### Tuning the mean nearest-neighbour distance of AlGaInP3 (P3m1) by biaxial strain in the (11-20) plane

Target: a mean nearest-neighbour distance of 2.4336 Å for AlGaInP3 (P3m1), within 0.0010 Å. Calculations with GFN1-xTB in tblite search over biaxial strain in the (11-20) plane. The search is limited to runs at 0, +0.75, +1.5 and +2.25 %.

The first run, at 0 %, gives 2.4253 Å. The current value is too low. As stretching a crystal usually moves its atoms apart, the search steps to +1.5 % and obtains 2.4407 Å.

A straight line through the last two runs reaches the target at about +0.81 %. The nearest available setting, +0.75 %, gives 2.4331 Å. That meets the target of 2.4336 Å within tolerance. The search stops here, after three runs.

The runs above, in sequence:

| strain (%) | mean nearest-neighbour distance (Å) |
|---|---|
| 0 | 2.4253 |
| 1.5 | 2.4407 |
| 0.75 | 2.4331 |